**Finding the pressure that gives Ta2O5 (Pmm2) a target band gap**

This search looks for the pressure that brings the band gap of Ta2O5 (Pmm2) to 3.979 eV within 0.008 eV, using GPAW with HSE06@PBE. The structures used here were relaxed beforehand with LDA. The set of settings that can be run is fixed to 0, 5, 10 and 20 GPa.

Our first setting is 0 GPa, which gives 3.925 eV.

With the first run at the end of the range already too low, every remaining candidate lies on one side. The workflow picks 10 GPa and obtains 4.014 eV.

From the last two runs, a linear estimate lands at about 6.1 GPa. The closest setting we have is 5 GPa. There the value is 3.974 eV.

Since the value is within the tolerance, the workflow stops at this point.